# Solution: choosing the strain along [100] under uniaxial stress that gives VNiPt (Imm2) its wanted Fermi velocity

Question: which strain along [100] under uniaxial stress gives VNiPt (Imm2) a Fermi velocity of 3.995 ×10⁵ m/s, within 0.030 ×10⁵ m/s? It is answered by runs with SCAN in VASP. All structures come from an earlier relaxation with PBEsol, a different method. At settings other than -2, -1, 0, +1 and +2 %, no runs are possible.

At 0 %, the first run gives 3.835 ×10⁵ m/s.

One run cannot tell which way raises the value, so the next is at -1 %. It gives 3.994 ×10⁵ m/s.

This is within the tolerance, so the search ends here.